Target mean nearest-neighbour distance of Zn3CdSe3S (R3m) and the strain along [1-100] under uniaxial stress that yields it

This section determines the strain along [1-100] under uniaxial stress that gives Zn3CdSe3S (R3m) a mean nearest-neighbour distance of 2.388 Å, within 0.001 Å, from LDA calculations in VASP 6.6.1. The available settings are limited to -2, -1, 0, +1 and +2 %.

A first run at 0 % gives a value of 2.383 Å.

So far the result is too low. From physics, stretching a crystal usually moves its atoms apart. This points to +1 %, and the run gives 2.385 Å.

The last two runs define a straight line that meets the target at about +2.5 %. We therefore calculate at +2 %, the nearest option, which gives 2.388 Å.

This satisfies the tolerance, and the search concludes.